At what biaxial strain in its plane does BiSbSe3 (single layer) reach an electron affinity of 5.4 eV, to within 0.1 eV? To find out, we run PBE calculations in GPAW at several settings. The settings available for a run are 0, +1.2, +2.4 and +4.8 %, and nothing in between.

At 0 %, the first calculation comes out at 5.1 eV. With the first run at the end of the range already too low, every remaining candidate lies on one side. The workflow picks +1.2 % and obtains 5.2 eV. Still short of the target after a step in the right direction. At +2.4 %, further along, the value is 5.4 eV. This is within the tolerance of the target, so the search stops here.